To find the biaxial strain in the (010) plane at which the in-plane stress of Nb2O5 (C2/m) is 2.18 GPa, within 0.50 GPa, I ran a series of calculations with MACE-MPA-0+D3(BJ) in MACE. Runs are possible only at -2, -1, +1 and +2 %, so that is the set of settings to choose from.

To begin with I tried +2 %, which gave 4.07 GPa. The value so far was too high, and since more stretching needs more tensile stress, the next setting had to lie on the side that corrects this. I chose +1 %, which gave 2.19 GPa. Since this lies within the tolerance, the search was complete after two runs.